### The volume per atom of MgZn2O3 (P-3m1) as a function of pressure: locating a target value

At what pressure does the volume per atom of MgZn2O3 (P-3m1) reach 9.752 Å³, to within 0.030 Å³? We answer this with PBE+D4 calculations in the unnamed code. Calculations are available only at 0, 3, 6, 9 and 12 GPa, so the answer has to be one of these settings.

A first calculation at 12 GPa yields 9.154 Å³.
At present the result is too low. We know that pressure lowers the volume per atom, and this points towards 9 GPa. That setting gives 9.284 Å³.
The linear estimate from the last two runs is about −1.8 GPa. The nearest setting we can use is 0 GPa, giving 9.743 Å³.
This lies within the tolerance, so 9.752 Å³ counts as reached after three runs in total.